Which of the crystals of space group R3m that contain sulfur reaches a given band gap

This part of the data set asks which of 8 crystals of space group R3m that contain sulfur has a band gap of 1.277 eV, within 0.040 eV. The band gap is calculated for one candidate at a time with LDA in CP2K 2026.2. Before these calculations, all structures were relaxed with a different method, PBE.

Each candidate's mean atomic mass was available from the start and is listed below.

| candidate | mean atomic mass (u) |
|---|---|
| Pb4TeSe2S | 143.3 |
| MgZn3SeS3 | 49.4 |
| MgPbSeS | 85.6 |
| Cd8Te3Se4S | 101.9 |
| MgZn4Se4S | 63.4 |
| Zn2Cd3S5 | 62.8 |
| KScTeS | 60.9 |
| Zn2Hg2TeSe2S | 106.2 |

Among crystals of space group R3m that contain sulfur, earlier results suggest that the band gap mostly falls as the mean atomic mass rises. The search uses this to choose the next candidate.

For the first candidate, Zn2Cd3S5, the calculation gives 0.871 eV.

The last result is too low, so a crystal with a lower mean atomic mass is next: MgZn3SeS3, whose mean atomic mass is 49.4 u. It gives 1.297 eV.

MgZn3SeS3 meets the target with 1.297 eV. The search took two runs.